Among 11 films that contain molybdenum, one with a maximum atomic spin moment of 2.57 μB within 0.10 μB is sought. The calculations use PBEsol in VASP 6.6.1, one candidate at a time.

Listed here is mean nearest-neighbour distance for the candidates, as found in earlier calculations.

| candidate | crystal structure | film | mean nearest-neighbour distance (Å) |
|---|---|---|---|
| Mo3Si3S2O10(100) | – | 10 Å, S at the surface | 1.86 |
| FePt2Mo(110) | P4/mmm | 7.7 Å | 2.59 |
| CoMoSi(110) | half-Heusler | 9.7 Å | 2.31 |
| CoPt2Mo(110) | – | 8 Å, Mo at the surface | 2.58 |
| MgFeCuMo(110) | P4mm | 3.7 Å | 2.48 |
| Co3Mo(111) | Cu3Au type | 8.2 Å | 2.41 |
| FeMo2(11-20) | CdI2 type | 10.9 Å | 2.58 |
| FeMo(010) | Cmme | 4.2 Å | 2.41 |
| Ta2CoMo(110) | Heusler | 8.8 Å | 2.60 |
| Cr3Mo2B10(11-20) | – | 7 Å, Mo at the surface | 1.86 |
| FeCoMoB4(001) | – | 12 Å, Fe at the surface | 1.93 |

Among films that contain molybdenum, a larger mean nearest-neighbour distance has mostly gone with a larger maximum atomic spin moment in earlier results, and the choice here follows this. For the first candidate, FePt2Mo(110), the maximum atomic spin moment comes out at 3.01 μB. Too high. Next is MgFeCuMo(110), whose mean nearest-neighbour distance of 2.48 Å is smaller, with a result of 2.59 μB. With this result the crystal that was looked for has been found.